**Choosing among crystals that contain rhodium by Debye temperature**

This example searches among 10 crystals that contain rhodium. The goal is a Debye temperature of 348 K, within 7 K. Each run calculates one candidate with PET-MAD-S 1.6 in UPET.

We already know the volume per atom of every candidate from earlier calculations. The values are as follows.

```
candidate          volume per atom (Å³)
NbPtRh2 (P4/mmm)                  14.79
Al2RhRu (P4/mmm)                  13.25
PtRhIr2 (P4mm)                    14.39
TiTaAlRh (P4mm)                   15.55
NbV3Rh12 (Im-3m)                  13.69
Al2RhRu (Heusler)                 13.27
Al2CuRh (C2/m)                    13.57
MgRh (CsCl type)                  14.71
Hf3Rh3Si2Ge (P-6)                 15.74
RhIrMo6 (P-4m2)                   15.26
```

Among crystals that contain rhodium, a larger volume per atom mostly goes with a lower Debye temperature. This is known from earlier results, and it guides our choice.

The first candidate is MgRh. Its Debye temperature comes out as 419 K. The result lies above the target. So we turn to TiTaAlRh, which has a larger volume per atom of 15.55 Å³. Its value is 333 K. The last two results define a straight line. On it, the target falls at a volume per atom of about 15.40 Å³. RhIrMo6 (P-4m2) comes closest, with 15.26 Å³, and gives 358 K. Summary of the search. Lower bound on the volume per atom: 15.26 Å³. Upper bound: 15.55 Å³. Both bounds follow from the results so far and the search rule. Untried candidates in this range: none. Closest result: RhIrMo6 (P-4m2), with 358 K.